## Screening of crystals of space group I-4m2 for a target band gap

The 16 candidates are crystals of space group I-4m2, and the aim is a band gap of 6.8 eV within 0.3 eV. Calculations use revTPSS in VASP 6.6.1, one candidate per run. A separate PBE relaxation preceded these calculations.

Each candidate's mean atomic mass is known from the start. The values are as follows.

| candidate | mean atomic mass (u) |
|---|---|
| ScTaSi2O8 | 34.17 |
| GaIn2As2P | 80.03 |
| KScF4 | 26.67 |
| LaTaSi2O8 | 42.00 |
| SrNiCuAs2 | 71.94 |
| WGeO4 | 53.41 |
| SiGeO4 | 27.45 |
| TaInSi2O8 | 39.99 |
| Al3As2N | 40.80 |
| KAlF4 | 23.68 |
| ZrGeO4 | 37.98 |
| CdHg4S5 | 107.51 |
| VGaO4 | 30.78 |
| Al3SbAs2 | 58.76 |
| NbSi4C5 | 26.53 |
| TaAlSi2O8 | 32.67 |

The choice was guided by earlier results for crystals of space group I-4m2: where the mean atomic mass is higher, the band gap is mostly smaller.

For CdHg4S5, taken first, the band gap is 0.0 eV. The result is too low, so a crystal with a lower mean atomic mass is taken next: ZrGeO4, with 37.98 u. It gives 3.0 eV. The value lies below the target. A lower mean atomic mass is therefore sought, and KAlF4, at 23.68 u, gives 6.8 eV. With this, a crystal matching the target of 6.8 eV is identified. The search ends here.